## Search of crystals of space group I-42d for a given band gap

Which of 8 crystals of space group I-42d has a band gap of 8.585 eV, within 0.300 eV? The band gap is calculated with PBE0@PBE in GPAW 26.7.0, one candidate at a time. The crystal structures were relaxed beforehand with r2SCAN. The mean atomic mass of each candidate is already known:

| candidate | mean atomic mass (u) |
|---|---|
| CO2 | 14.67 |
| LiInSe2 | 69.93 |
| ZnGeP2 | 49.99 |
| ZnSnP2 | 61.51 |
| GeO2 | 34.88 |
| SnO2 | 50.24 |
| SiO2 | 20.03 |
| Si2GeC | 35.20 |

Among crystals of space group I-42d, those with a higher mean atomic mass have mostly had a smaller band gap in earlier results, and the choice of candidates follows this.

1. The search starts with ZnSnP2, whose band gap comes out as 2.218 eV.
2. To bring the value up, SiO2 with a lower mean atomic mass (20.03 u) is calculated next: 8.493 eV.

The result is within the tolerance, and this crystal is the one sought.